## Screening films with (11-20) faces for a target ionisation energy

One candidate at a time, the ionisation energy of 13 films with (11-20) faces is calculated with LDA in SIESTA 5.4.2 until one lies within 0.100 eV of 6.894 eV. Before these calculations, all structures were relaxed with PBE.

For each candidate, the band gap is already known from earlier calculations:

| candidate | crystal structure | film | band gap (eV) |
|---|---|---|---|
| AlIn2AsP2(11-20) | P3m1 | 4.2 Å | 1.925 |
| SrPbCl4(11-20) | – | 8 Å, Pb at the surface | 3.237 |
| CdHgS2(11-20) | P3m1 | 6.3 Å | 1.784 |
| ScAlO3(11-20) | R3c | 10.2 Å | 3.764 |
| K4BeAsP(11-20) | R3m | 5.7 Å | 0.955 |
| GaAlN2(11-20) | P3m1 | 7.9 Å | 2.073 |
| HfSiC2(11-20) | P6_3mc | 6.6 Å | 0.848 |
| InAlSb2(11-20) | R3m | 6.8 Å | 0.224 |
| NaS(11-20) | P6_3/mmc | 11.3 Å | 1.068 |
| Ga2In3AsP4(11-20) | R3m | 4.1 Å | 1.800 |
| SiGe2Sn(11-20) | R3m | 4.2 Å, H-capped | 1.783 |
| Al2InN3(11-20) | P3m1 | 9.8 Å | 1.190 |
| YAgF4(11-20) | R-3m | 4.0 Å | 2.830 |

The choice draws on earlier results for films with (11-20) faces: those with a larger band gap mostly show a higher ionisation energy.

The first candidate is SrPbCl4(11-20), with an ionisation energy of 6.309 eV. The value lies below the target, so the search turns to a larger band gap and takes ScAlO3(11-20), at 3.764 eV. This gives 6.968 eV. This crystal is the one the search was looking for, found after two runs.